At which biaxial strain in the (11-20) plane does the density of CrInO3 (R3c) reach 6.247 g/cm³, give or take 0.010 g/cm³? Calculations with PBE in GPAW can answer that. Results can be obtained for -2, -1, 0, +1 and +2 % and nothing in between.

To begin with, a run at 0 % gives 6.323 g/cm³. The value so far is too high. Since stretching a crystal usually lowers its density, the next setting to try is +2 %, which gives 6.184 g/cm³. On a straight line through the last two points, the target sits at about +1.1 %. The closest setting available is +1 %, with a result of 6.252 g/cm³. That is within the tolerance, so the search ends here after three runs.